At what pressure does the lattice parameter a of BeSe (NiAs type) reach 3.47 Å, within 0.01 Å? Calculations with GFN1-xTB in tblite are used to answer this. The available settings are limited to 0, 2, 4, 6 and 8 GPa.

At 0 GPa, the first run yields 3.53 Å. It is known that pressure usually shortens the lattice parameters. With the value so far too high, the search moves to 2 GPa, which yields 3.51 Å. From a linear estimate through the last two points, the target lies at about 6.0 GPa. The run at the nearest available setting, 6 GPa, gives 3.47 Å. With this result inside the tolerance, the search is complete after three runs.

All runs from this section are summarized below in chronological order.

| pressure (GPa) | a (Å) |
|---|---|
| 0 | 3.53 |
| 2 | 3.51 |
| 6 | 3.47 |